**Matching a target refractive index at 589 nm with excitons across crystals that contain oxygen**

Among 10 crystals that contain oxygen, we look for one with a refractive index at 589 nm with excitons of 1.69 within 0.03. HSE06+BSE calculations in VASP handle one candidate after the other. The crystal structures come from an earlier relaxation with HSE06. The mean atomic mass is available in advance for every candidate and appears in the table below.

| candidate | structure | mean atomic mass (u) |
|---|---|---|
| SrHf2PbO6 | Imm2 | 74.8 |
| MgZr2O5 | Cmcm | 35.8 |
| ZnSiO3 | Amm2 | 28.3 |
| ZnGa2O4 | spinel | 38.4 |
| SrHfO3 | R-3c | 62.8 |
| NbAlPb2O6 | Fm-3m | 63.0 |
| ZrSnO4 | I-4m2 | 45.7 |
| SiO2 | P3_221 | 20.0 |
| LuGaO3 | cubic perovskite | 58.5 |
| SrO2 | I4/mmm | 39.9 |

Earlier results for crystals that contain oxygen show that those with a higher mean atomic mass mostly have a higher refractive index at 589 nm with excitons. This guides the choice among the candidates. We start with NbAlPb2O6, whose refractive index at 589 nm with excitons comes out as 2.66. To bring the value down, the next candidate is SiO2, with a lower mean atomic mass of 20.0 u. It gives 1.60. From a straight line through the last two points, the target lies at a mean atomic mass near 23.7 u. The nearest remaining crystal, ZnSiO3 at 28.3 u, returns 1.71. This crystal reaches the target of 1.69 within the tolerance, and the search stops.